This entry seeks the strain along [0001] under uniaxial stress at which Mg2ZnO3 (P-3m1) has a uniaxial stress of -5.02 GPa. A deviation of 0.50 GPa is accepted. The runs use r2SCAN+D4 in the unnamed code. The permitted settings are -1.6, -0.8, +0.8 and +1.6 %. Runs at other settings are not possible.

At +1.6 % the result is 5.16 GPa.

The value so far is too high. It is known that more stretching needs more tensile stress. The next setting is chosen on the side this points to. That setting is +0.8 %. It gives 2.59 GPa.

By a linear estimate, the target lies near -1.57 %. The next run uses -1.6 %, which is nearest. It gives -5.11 GPa.

This is close enough to the target. No further runs are needed.